Which of 16 aluminium vacancies has a defect formation energy of 6.87 eV, within 0.40 eV? We calculate the defect formation energy for one candidate at a time with PBEsol in VASP. From earlier calculations, the outward shift of the neighbours of each candidate is already known, and the table below lists these values.

| candidate | crystal structure | defect | mean outward shift of neighbours (Å) |
|---|---|---|---|
| Ti4AlGeC2 | P-6m2 | Al vacancy, cell of 31 atoms | 0.00 |
| ZrHfAl4C5 | R3m | Al vacancy (site 2 of 4), cell of 32 atoms | 0.13 |
| Al2NiCuPt | P3m1 | Al vacancy (next to 3 Al, 3 Cu, 2 Ni and 3 Pt), cell of 29 atoms | −0.03 |
| ScAl3N4 | Pm-3m | Al vacancy, cell of 31 atoms | 0.16 |
| InAlN2 | P3m1 | Al vacancy (site 1 of 2), cell of 31 atoms | 0.26 |
| AlGaO3 | R3m | Al vacancy (6-fold site), cell of 39 atoms | 0.25 |
| Al2Ga3InN6 | Cm | Al vacancy (site 1 of 2), cell of 35 atoms | 0.30 |
| Al2GaInN4 | Pm | Al vacancy (site 1 of 2), cell of 31 atoms | 0.33 |
| Al2RhIr | P4/mmm | Al vacancy, cell of 31 atoms | 0.01 |
| HfAl3 | I4/mmm | Al vacancy (site 2 of 3), cell of 31 atoms | −0.03 |
| LaAl2BiO6 | I-42m | Al vacancy, cell of 39 atoms | 0.10 |
| AlGa2N3 | I-4m2 | Al vacancy, cell of 29 atoms | 0.23 |
| AlIn2As3 | I-4m2 | Al vacancy, cell of 29 atoms | −0.27 |
| AlInCu2O4 | R-3m | Al vacancy, cell of 31 atoms | 0.22 |
| Al4SbP3 | Cm | Al vacancy (site 4 of 4), cell of 31 atoms | −0.11 |
| Al4CuRu | I422 | Al vacancy, cell of 23 atoms | −0.02 |

Previous results for aluminium vacancies point to a simple trend, in which those with a larger outward shift of the neighbours mostly also have a higher defect formation energy. The choice of candidates follows this trend. We start with the Al vacancy in Al2NiCuPt, which gives 3.11 eV. Since this falls short, the next candidate should have a larger outward shift of the neighbours. We take the Al vacancy in ScAl3N4, with 0.16 Å, and get 6.91 eV. Its value matches the target of 6.87 eV within the tolerance, so this is the crystal the search was meant to find.